The question was at which pressure the lattice parameter a of YNbO4 (Cmmm) reached 6.915 Å, within 0.003 Å. It was answered with MACE-MPA-0 calculations in MACE 0.3.16. Runs were available for 0, 1.5, 3 and 4.5 GPa, and only for these.

Starting at 0 GPa, the calculation returned 6.967 Å. The result up to this point was too high, and pressure usually shortens the lattice parameters. The search accordingly moved to 1.5 GPa, where the value was 6.949 Å.

From the last two runs, a linear estimate placed the target near 4.3 GPa. Since 4.5 GPa was the closest available setting, it was used, giving 6.915 Å. The result lay within the tolerance of the target, so no further runs were made.